We search 12 crystals of space group I-42m that contain tellurium for one with a lattice parameter a of 6.151 Å (to within 0.020 Å), calculating candidates one by one with PET-MAD-S 1.6 in UPET 0.3.1.

We list the known mean atomic mass for each candidate here.

```
candidate   mean atomic mass (u)
Ag2HgSiTe4                   119
CdAu2SiTe4                   131
Li2HgPbTe4                   117
TiCdCu2Te4                   100
Hg4TeS3                      128
CdAu2GeTe4                   136
Hg4Te3Se                     158
Zn4Te3Se                      90
Mg4TeSe2S                     52
CdAu2SnTe4                   142
Cd4Te3Se                     114
CdCu2SiTe4                    97
```

Earlier results for crystals of space group I-42m that contain tellurium show that those with a higher mean atomic mass mostly have a larger lattice parameter a, which guides our choice among them. The first result, for Zn4Te3Se, is 5.997 Å. Since the value falls short, we try Li2HgPbTe4, whose mean atomic mass is higher at 117 u. It gives 6.493 Å. Drawing a straight line through the latest two results gives a mean atomic mass of about 98 u. We calculate CdCu2SiTe4 (97 u) and obtain 6.164 Å. With 6.164 Å, CdCu2SiTe4 reaches the target of 6.151 Å. The search took three runs.